**Which share of In replaced by Al gives the target band gap for InSb (zinc blende)**

The target was a band gap of 0.92 eV for InSb (zinc blende), with a tolerance of 0.08 eV, and the setting to find was the share of In replaced by Al. All runs used MS2 in VASP. Runs were possible at 0, 25, 50, 75 and 100 % and at no other settings.

I started at 0 %, which gave 0.00 eV.
The result from the first run, made at an end setting, was too low. Because no setting existed past that end, the search could only continue in one direction, and 50 % gave 0.95 eV.
With that run inside the tolerance, the search was complete after two runs.